Runs with MACE-MPA-0+D3(BJ) in MACE were used to locate the share of Se replaced by Te at which the volume per atom of Sb4Se3S3 (P2_1/m) equals 25.81 Å³ to within 0.10 Å³. Calculations can only be done at 0, 16.7, 66.7, 83.3 and 100 %.

At 100 %, the first calculation gives 28.78 Å³. The first result, taken at the outermost setting, exceeded the target. The search can only move one way from there, so 66.7 % followed, giving 27.84 Å³. The last step helped but did not go far enough. At 16.7 %, further in the same direction, the result is 26.21 Å³. A linear estimate from the last two points puts the target near 4 %. The closest setting that can be run is 0 %, and it gives 25.82 Å³. That result is within the tolerance of the target, which ends the search.

Below is each run in turn, in the same order as in the text above.

| share replaced (%) | volume per atom (Å³) |
|---|---|
| 100 | 28.78 |
| 66.7 | 27.84 |
| 16.7 | 26.21 |
| 0 | 25.82 |